### Strain along [110] under uniaxial stress as a means of setting the volume per atom of Ge (diamond)

At which strain along [110] under uniaxial stress does the volume per atom of Ge (diamond) reach 24.549 Å³, within 0.010 Å³? This was determined by GFN1-xTB calculations in tblite. Calculations are available only at -0.8, 0, +0.8 and +1.6 %.

The first run, at −0.8 %, gives 24.331 Å³.
The result up to this point is too low. Given that stretching a crystal usually gives it more volume, the setting 0 % is taken next, and it gives 24.413 Å³.
From a linear estimate based on the last two runs, about +1.33 % is expected to give the target. The calculation is therefore run at +1.6 % and returns 24.553 Å³.
This agrees with the target of 24.549 Å³ within the tolerance, and the search ends after three runs.